### Finding the biaxial strain in the (001) plane that gives Mg5ZnO6 (C2/m) the wanted band gap

Here's the question: at which biaxial strain in the (001) plane does the band gap of Mg5ZnO6 (C2/m) reach 3.51 eV, to within 0.01 eV? We answer it with AM05 calculations in SIESTA. For the structures, we used ones already relaxed with PBE, a separate method from the one used here. Our options for the calculation are -1, 0, +1 and +2 %. Any answer has to be one of these.

We start at 0 % and get 3.44 eV. Since the value is below the target and one run doesn't show the direction, we add a second run at -1 %, which gives 3.51 eV. That is within the tolerance, so we stop.